The aim is to find, among 15 crystals that contain silicon, one whose density is 13.86 g/cm³ within 0.40 g/cm³. Candidates are done one at a time, with PBEsol in VASP 6.6.1.

The mean atomic mass of each candidate is already known:

| candidate | mean atomic mass (u) |
|---|---|
| TaVSi2 (R-3m) | 72 |
| Si5SnC6 (P31m) | 28 |
| HfSiGePbO8 (Imm2) | 51 |
| AlCuSi2O6 (C2/c) | 24 |
| SiSn5N8 (Pm) | 52 |
| VWMoSi6 (Fmm2) | 55 |
| HfGa4Si2GeO14 (Cm) | 37 |
| Ca6SiGeO2 (Imm2) | 37 |
| NiPt5SiGe3 (Amm2) | 128 |
| Ga2CdSiAs4 (I-42m) | 72 |
| SiGeSn2Pb2 (P3m1) | 125 |
| Ti10SiGe5 (Amm2) | 54 |
| Co2NiRuSi8 (P2/m) | 42 |
| Pt3SiGe (Cmcm) | 137 |
| Cu2SiS3 (Cc) | 42 |

Earlier results for crystals that contain silicon show that a higher mean atomic mass mostly goes with a higher density. This guides the choice among the candidates.

The first candidate is SiSn5N8. Its density comes out at 5.74 g/cm³. That is too low. The next candidate has a higher mean atomic mass. It is Pt3SiGe, at 137 u, and it gives 14.73 g/cm³. By a straight line through the last two results, the target lies near a mean atomic mass of 129 u. NiPt5SiGe3 comes closest among the rest (128 u) and gives 13.95 g/cm³. This crystal meets the target of 13.86 g/cm³. The search stops here.